Minimum direct gap of crystals that contain silicon: search for a target value

This section searches 11 crystals that contain silicon for a minimum direct gap of 3.7 eV, within 0.1 eV. Calculations are done individually with VASP, using LDA+U. The crystal structures had been relaxed with r2SCAN before these calculations.

Candidates and their known mean atomic masses:

```
candidate,structure,mean atomic mass (u)
ZnAu2SiS4,Pmn2_1,77.0
HfSiGe2O8,C2/m,40.0
HfTi2SiO8,C2/m,35.9
ZnAg2SiS4,Pmn2_1,54.7
Zr2HfSiO8,C2/m,43.1
HfSiO4,R-3m,45.1
HfSiSn2O8,C2/m,47.7
Li2ZnSiS4,Pmn2_1,29.4
ZnCu2SiS4,Pmn2_1,43.6
Mg2SiGeO6,C2/m,24.5
Cu2SiSe3,Cc,65.3
```

In earlier results for crystals that contain silicon, mean atomic mass and minimum direct gap mostly change in opposite directions. Candidates are chosen accordingly.

For HfTi2SiO8, the first candidate, the calculated minimum direct gap is 2.3 eV. Below target. Next is Mg2SiGeO6, with a lower mean atomic mass (24.5 u). Result: 3.8 eV. Mg2SiGeO6 meets the target with 3.8 eV, after two runs.